Here I looked for the biaxial strain in the (001) plane that gives HfO2 (Pca2_1) a mean nearest-neighbour distance of 2.068 Å, allowing a deviation of 0.001 Å. All runs used PBE in VASP. One thing to be aware of is that the setting cannot be varied freely. Runs are possible at -1.5, -0.75, 0, +0.75 and +1.5 % and at no other values.

I started at +0.75 %, which gives 2.072 Å. The current result is too high, and stretching a crystal usually moves its atoms apart. Putting those two together, the next setting to try was −0.75 %. It gave 2.062 Å.

A linear estimate from the last two runs suggests +0.15 %. I ran the nearest available setting, 0 %, and got 2.068 Å. That is within the tolerance, so the search stops here.